At which biaxial strain in the (001) plane does the mean nearest-neighbour distance of GaAl3N4 (Pm-3m) come to 2.052 Å, within 0.002 Å? This is determined with PBE in CP2K 2026.2. No settings other than 0, +0.75, +1.5 and +2.25 % were considered in the runs.

At 0 %, the first run yields 2.065 Å. The first run was made at the extreme setting and gave a value that is too high, so only settings on one side remain. The next run, at +1.5 %, gives 2.040 Å.

From the last two runs, a straight line suggests about +0.78 %. The closest setting available is +0.75 %, which yields 2.052 Å. This is within the tolerance, and the search is ended.